Calculations with PBEsol in Quantum ESPRESSO 7.5 determine the share of Hf replaced by Sc at which the longitudinal speed of sound of HfN (rock salt) comes to 9.820 km/s, within 0.200 km/s. Settings other than 0, 25, 50, 75 and 100 % are not available.

At 0 %, the first result is 6.097 km/s. The first run used an extreme setting and gave a value that is too low, which leaves settings on one side only. The next is 50 %, giving 7.400 km/s. The last step fell short in the right direction, so 75 %, further on, comes next: 8.361 km/s.

Right direction, too short a step. The next run, further on at 100 %, gives 9.897 km/s. The target 9.820 km/s is met within the tolerance, which ends the search after four runs. Interpolation between the runs puts exactly 9.820 km/s at about 98.7 %.

All runs described above, in order of execution:

```
share replaced (%)  longitudinal speed of sound (km/s)
0                                                6.097
50                                               7.400
75                                               8.361
100                                              9.897
```